The aim is to find which of 11 crystals that contain ruthenium has a Debye temperature of 374 K, to within 8 K. The Debye temperature is calculated for one candidate at a time with SevenNet-l3i5 in SevenNet.

The mean nearest-neighbour distance of each candidate is known from earlier calculations and is listed below.

```
candidate    structure  mean nearest-neighbour distance (Å)
NiPd3Ru2Si3         Pm                               2.4081
RuRe5            P-62m                               2.7485
La3Al2RuO9      P4/mmm                               2.0730
FeCo6RuSi8          R3                               2.3227
CoNiRu            I4mm                               2.4995
TaAgRu2        Heusler                               2.7465
Ni7PdPtRu3        Pmmm                               2.5385
CoNiRu2Si8         R3m                               2.3538
MnRu5Sn6          C2/m                               2.6551
TaRuPb2O6        Fm-3m                               2.1778
Cd2Ru2O7         Fd-3m                               2.0208
```

Previous results show a tendency, within crystals that contain ruthenium, for a larger mean nearest-neighbour distance to go with a lower Debye temperature. This informs the order in which candidates are examined.

1. First to be calculated is Cd2Ru2O7, with a Debye temperature of 450 K.
2. With the value above the target, a candidate with a larger mean nearest-neighbour distance is needed, and TaRuPb2O6 (2.1778 Å) gives 375 K.

That matches the target of 374 K to within tolerance, so this crystal is the one sought, found after two runs.